# Screening crystals that contain aluminium by elastic constant C33

Among 12 crystals that contain aluminium, one with an elastic constant C33 of 237.61 GPa is sought, within 9.00 GPa. The candidates are calculated one by one with MACE-MPA-0 in MACE. Earlier calculations give the mean nearest-neighbour distance for every candidate. They are listed here.

| candidate | structure | mean nearest-neighbour distance (Å) |
|---|---|---|
| Sc2Al5InO12 | R3 | 1.919 |
| ScAl2InSe6 | R3 | 2.595 |
| ZnAlNi6C2 | P4/mmm | 2.031 |
| AlCuRh | P3m1 | 2.517 |
| AlCo2Ni | P-6m2 | 2.481 |
| Al6P2C3 | R-3m | 2.095 |
| YAlInN3 | P3m1 | 2.243 |
| ScAl2GaS6 | R3 | 2.414 |
| AlRuBi2O6 | P4/mmm | 2.073 |
| Al3Ge2 | P4/mbm | 2.710 |
| Al4GaAs4P | R3m | 2.449 |
| AlGa4In3As8 | R3m | 2.519 |

Among crystals that contain aluminium, a larger mean nearest-neighbour distance usually goes with a lower elastic constant C33. The search uses this to pick the next candidate. The search starts with ScAl2InSe6. The result is 99.76 GPa. The last result is too low. A smaller mean nearest-neighbour distance should help, so YAlInN3 (2.243 Å) is calculated. It gives 310.73 GPa. A straight line through the last two results puts the target at a mean nearest-neighbour distance of about 2.365 Å. Of the crystals left, ScAl2GaS6 comes nearest, with 2.414 Å. It gives 147.61 GPa. The search stops with no crystal found. To fit, a crystal would need a mean nearest-neighbour distance of at least 2.243 Å and at most 2.414 Å. This follows from the results of three runs and from the rule used to pick candidates. No remaining candidate has such a mean nearest-neighbour distance. The nearest value came from YAlInN3, which has 310.73 GPa.